# Screening crystals of space group Pmm2 by maximum zone-centre phonon frequency without LO shift

Question: which of 9 crystals of space group Pmm2 has a maximum zone-centre phonon frequency without LO shift of 218.52 cm⁻¹, within 20.00 cm⁻¹? We calculate the maximum zone-centre phonon frequency without LO shift with PET-OMat-S in UPET, one candidate at a time.

For every candidate, the mean nearest-neighbour distance is available from earlier calculations. They are listed below.

| candidate | mean nearest-neighbour distance (Å) |
|---|---|
| Zr2HfVN4 | 2.2059 |
| CoNi2Cu6Pt3 | 2.5726 |
| Ta3NbC4 | 2.2704 |
| Sr2InSbS6 | 2.5727 |
| Ag5PdSn2 | 2.8937 |
| ScTi2V | 2.7513 |
| Hf3Nb5N8 | 2.2318 |
| Al3Ru2W3 | 2.6482 |
| Co5Ni3Si2Ge2 | 2.3329 |

The choice is guided by earlier results for crystals of space group Pmm2, in which a larger mean nearest-neighbour distance mostly meant a lower maximum zone-centre phonon frequency without LO shift.

Hf3Nb5N8 first. Its maximum zone-centre phonon frequency without LO shift is 640.11 cm⁻¹. Above target. Next is ScTi2V, with a larger mean nearest-neighbour distance of 2.7513 Å. Result: 230.96 cm⁻¹. This is the crystal that was sought, with a value matching 218.52 cm⁻¹.